Calculations with PET-OMat-S+D3(BJ) in UPET were made to find at which biaxial strain in the (001) plane the strain normal to the plane of Zr4HfO10 (I4/m) would come to -0.225 %, with a tolerance of 0.050 %. No settings other than -1.5, -0.75, +0.75 and +1.5 % could be used for the runs.

The value obtained in the first run, at +1.5 %, was -0.501 %.
Because a crystal that is stretched in a plane usually gets thinner across it, and the value up to this point was too low, +0.75 % was taken as the next setting. It yielded -0.251 %.
The result at +0.75 %, -0.251 %, was close enough to -0.225 %, and the search stopped there.